### Searching among crystals that contain aluminium for a crystal with a chosen formation energy

Among 9 crystals that contain aluminium, one with a formation energy of -1.2763 eV/atom within 0.0300 eV/atom is sought. The calculations use PET-MAD-S 1.6 in UPET, one candidate at a time. The table gives the known mean atomic mass of every candidate.

| candidate | mean atomic mass (u) |
|---|---|
| YSc2AlN4 (C2/m) | 32.7 |
| Al2Ga3InAs4P2 (Pm) | 61.6 |
| InAlN2 (P3m1) | 42.5 |
| NaZn3Al (P6/mmm) | 49.2 |
| Al4RuOs (P2_1/c) | 66.5 |
| Al4SbAs3 (P3m1) | 56.8 |
| AlAgS2 (I-42d) | 49.7 |
| ScAl4Ga3N8 (Pm) | 29.6 |
| AlGaAg2S4 (I-4) | 55.1 |

In earlier results for crystals that contain aluminium, mean atomic mass and formation energy mostly rise together: a higher mean atomic mass goes with a higher formation energy. This guides the choice.

For the first candidate, InAlN2, the formation energy comes out at -0.7682 eV/atom. Too high. Next is ScAl4Ga3N8, whose mean atomic mass of 29.6 u is lower, with a result of -1.2822 eV/atom. Being within the tolerance, this crystal concludes the search.